Screening point defects in crystals that contain iridium for a given defect formation energy

Using PBE in VASP 6.6.1, we calculate the defect formation energy of 13 point defects in crystals that contain iridium one by one until a value of 1.5 eV, within 0.2 eV, is found. Earlier calculations provide the maximum shift of a host atom of each candidate, listed as follows.

| candidate | crystal structure | defect | max. shift of a host atom (Å) |
|---|---|---|---|
| RhIrO4 | Cmmm | Ir-on-Rh antisite, cell of 24 atoms | 0.012 |
| Ir3RuO8 | Cmmm | Ru-on-Ir antisite (site 1 of 2), cell of 24 atoms | 0.014 |
| Mg2GaIr4Sb | R-3m | Ir vacancy (14-fold site), cell of 31 atoms | 0.118 |
| IrRu | P4/mmm | Ir vacancy, cell of 31 atoms | 0.035 |
| Al4CuIr | I422 | Ir-on-Cu antisite, cell of 24 atoms | 0.102 |
| PdIr2 | I4/mmm | Pd vacancy, cell of 26 atoms | 0.117 |
| CuPdIr2B2 | Cc | Cu-on-B antisite (next to 1 Cu, 4 Ir and 2 Pd), cell of 24 atoms | 0.317 |
| TiIr3O8 | P2/m | O vacancy (site 2 of 4), cell of 23 atoms | 0.148 |
| Ti3Ir | Pm-3n | Ir-on-Ti antisite, cell of 32 atoms | 0.042 |
| Co3IrSi3Ge | R3 | Ir vacancy, cell of 31 atoms | 0.193 |
| NiPtIr2Si4 | Pm | Ir vacancy (site 2 of 2), cell of 31 atoms | 0.125 |
| IrRu3O8 | C2/m | O vacancy (site 3 of 3), cell of 23 atoms | 0.124 |
| Al5Cu2AgIr2 | Cm | Al vacancy (next to 2 Ag, 2 Al, 3 Cu and 3 Ir), cell of 29 atoms | 0.318 |

Earlier results for point defects in crystals that contain iridium show that those with a larger maximum shift of a host atom mostly have a higher defect formation energy. This guides the choice of candidates. The first candidate is the Cu-on-B antisite in CuPdIr2B2, with a calculated defect formation energy of 3.4 eV. To lower the result, we select the O vacancy in TiIr3O8, with a smaller maximum shift of a host atom of 0.148 Å. Its value is 3.4 eV. Since the result exceeds the target, the next candidate has a smaller maximum shift of a host atom. This is the Ir-on-Ti antisite in Ti3Ir (0.042 Å), which gives -2.2 eV. From the last two results, a linear estimate suggests a maximum shift of a host atom of about 0.112 Å. Among the remaining crystals, the Pd vacancy in PdIr2 (0.117 Å) is closest, and its value is 1.6 eV. The search is thus complete after four runs, with this crystal as the result.